Runs at different values of the share of Si replaced by V were performed with PET-MAD-S 1.6 in UPET 0.3.1 in order to bring the volume per atom of ZrRuSi (P-62m) to 16.87 Å³, within 0.05 Å³. The settings accessible to the calculations are restricted to 0, 33.3, 66.7 and 100 %.

At 0 %, a value of 15.85 Å³ is obtained. Since the value at the extreme setting used first was too low, the search was continued on the only remaining side, with 66.7 %. A value of 16.52 Å³ was obtained. The previous step went in the right direction but not far enough. The next calculation is therefore performed further on, at 100 %, and gives 16.84 Å³. Since the deviation from 16.87 Å³ is within the tolerance, this setting was accepted and the search was terminated after three runs.

For reference, the full sequence of runs is provided in the table that follows.

<table>
<tr><th>share replaced (%)</th><th>volume per atom (Å³)</th></tr>
<tr><td>0</td><td>15.85</td></tr>
<tr><td>66.7</td><td>16.52</td></tr>
<tr><td>100</td><td>16.84</td></tr>
</table>